## A search of crystals with the wurtzite structure for a given minimum optical phonon frequency

Task: find which of 8 crystals with the wurtzite structure has a minimum optical phonon frequency of 80.29 cm⁻¹, within 2.00 cm⁻¹. Minimum optical phonon frequency is calculated one candidate at a time with SevenNet-l3i5+D3(BJ) in SevenNet.

Earlier calculations give the mean nearest-neighbour distance for each candidate:

```
candidate  mean nearest-neighbour distance (Å)
GaP                                       2.36
GaSb                                      2.63
ZnO                                       1.99
InN                                       2.17
GaAs                                      2.45
CdS                                       2.54
CdTe                                      2.83
AlAs                                      2.45
```

Earlier results for crystals with the wurtzite structure mostly pair a larger mean nearest-neighbour distance with a lower minimum optical phonon frequency. The next candidate is chosen on that basis.

Candidate one, GaAs, yields 58.92 cm⁻¹. To raise the value, InN (mean nearest-neighbour distance 2.17 Å, so smaller) is tried: 84.71 cm⁻¹. The value is too high. GaP, whose mean nearest-neighbour distance is larger at 2.36 Å, gives 80.98 cm⁻¹. The target is met within the tolerance, and this crystal ends the search.